We sought the share of Te replaced by S at which the mean nearest-neighbour distance of MoTeSe (single layer) reaches 2.57 Å within 0.01 Å, using SevenNet-l3i5 calculations in SevenNet. Calculations are available only at the following settings: 0, 25, 50, 75 and 100 %.

The search started at 75 % with a result of 2.49 Å. The value falls short of the target. To establish the direction of change, a second calculation was performed at 25 %, yielding 2.57 Å. This agrees with the target of 2.57 Å within the tolerance, and the search ends after two runs.